## Screening crystals of space group R3m that contain selenium by minimum direct gap

The task: among 11 crystals of space group R3m that contain selenium, find one with a minimum direct gap of 0.395 eV, within 0.050 eV. Each candidate takes an AM05 calculation in Quantum ESPRESSO, run one after another. All structures had first been relaxed with a separate method, PBEsol. We already have the mean atomic mass for all of them, as listed below.

```
candidate   mean atomic mass (u)
Cd5Se2S3                    81.6
Mg5Se4S                     46.9
Zn5Se2S3                    58.1
MgZnSe2                     61.9
MgZn3Se2S2                  55.3
Cd2Pb3SeS4                 105.4
SnPb4Te4Se                 153.7
Pb5Se4S                    138.4
MgCd3Se2S2                  72.9
Zn5Te4Se                    91.6
Cd5Te4Se                   115.1
```

We can use a trend from earlier results: in crystals of space group R3m that contain selenium, a higher mean atomic mass usually comes with a smaller minimum direct gap.

Starting with Cd2Pb3SeS4, we get a minimum direct gap of 0.595 eV. This lies above the target. A crystal with a higher mean atomic mass comes next, namely Cd5Te4Se (115.1 u), and the result is 0.409 eV. That matches 0.395 eV closely enough, and we have found our crystal.